Which of the films with (11-20) faces that contain carbon had the wanted electron affinity

To find which of 11 films with (11-20) faces that contain carbon reached an electron affinity of 4.195 eV, within 0.100 eV, candidates were calculated singly with HSE06 in VASP. Before these calculations, the crystal structures had been relaxed with PBE.

For each candidate, the band gap was known from previous calculations. These values are collected in the following table.

```
candidate            crystal structure                    film  band gap (eV)
Al4TeSeC2(11-20)                     –  7 Å, Se at the surface          1.651
ZrSiC2(11-20)                   P6_3mc                   8.3 Å          1.698
In2CS(11-20)                       R3m                   7.7 Å          1.167
SnC(11-20)                    wurtzite         5.4 Å, H-capped          3.836
Al2CS(11-20)                       R3m                   5.2 Å          0.764
Al4TeC2S(11-20)                      –   7 Å, S at the surface          1.820
Mg2Sn2TeSeC2(11-20)                  –  8 Å, Se at the surface          0.293
Rb2PdC2(11-20)                   P-3m1                  10.9 Å          1.706
SiSnC2(11-20)                   P6_3mc                   8.4 Å          1.102
SiPbC2(11-20)                     P3m1                   5.1 Å          0.793
Cs2PdC2(11-20)                   P-3m1                   5.8 Å          1.237
```

Among films with (11-20) faces that contain carbon, a larger band gap had mostly gone together with a smaller electron affinity in earlier results. The search made use of this.

Mg2Sn2TeSeC2(11-20) was calculated first. Its electron affinity came to 4.547 eV.

Too high, and the search moved to a larger band gap, choosing SiPbC2(11-20) (0.793 eV), which gave 4.168 eV.

SiPbC2(11-20) gave 4.168 eV, close enough to 4.195 eV. In all, two runs were needed.